At which share of P replaced by As does the transverse speed of sound of ZnSiP2 (I-42d) reach 3.70 km/s, within 0.05 km/s? This is determined by calculations with PBEsol in GPAW 26.7.0. No settings other than 0, 25, 50, 75 and 100 % were considered in the calculations.

At 75 %, the first run yields 3.24 km/s. The value is too low. Since one run does not show which way to go, a second run is made at 25 %. It gives 3.71 km/s.

This value lies within the tolerance, so the search was concluded after two runs. By interpolation between the runs, a value of exactly 3.70 km/s corresponds to about 26.1 %.